The question here is at which strain along [111] under uniaxial stress the mean nearest-neighbour distance of FeNi3 (Cu3Au type) reaches 2.458 Å, within 0.001 Å. We answer it with PBEsol calculations in VASP. The calculations are restricted to the following settings: 0, +0.5, +1 and +1.5 %.

The first run, at +0.5 %, gives 2.463 Å. The first value is too high. A run at +1 % is needed to establish the direction, and it gives 2.460 Å.

A straight line through the last two runs reaches the target at about +1.33 %. The nearest available setting is +1.5 %, which gives 2.457 Å. The search is therefore complete after three runs.